The question here is at which strain along [001] under uniaxial stress the minimum direct gap of AlInSbP (Pmm2) reaches 0.66 eV, within 0.01 eV. I answered it with rSCAN calculations in GPAW 26.7.0. Before these calculations, the structures had been relaxed with PBEsol. I should say that runs are possible at -3, -2, -1 and 0 % and at nothing in between.

Starting at 0 %, the result was 0.63 eV. The first run was at one end of the available settings, and its result came out too low. That leaves only the settings on one side, so the next run used -2 %, which gives 0.70 eV. A straight line through the last two runs reaches the target at about -0.9 %. The nearest setting available is -1 %, which gave 0.66 eV. This result is close enough to 0.66 eV, so no further runs are needed. The search took three runs in total.

I have collected all of these runs in the table below, kept in the order in which they were made.

\begin{tabular}{lr}
\hline
strain (\%) & minimum direct gap (eV) \\
\hline
0 & 0.63 \\
-2 & 0.70 \\
-1 & 0.66 \\
\hline
\end{tabular}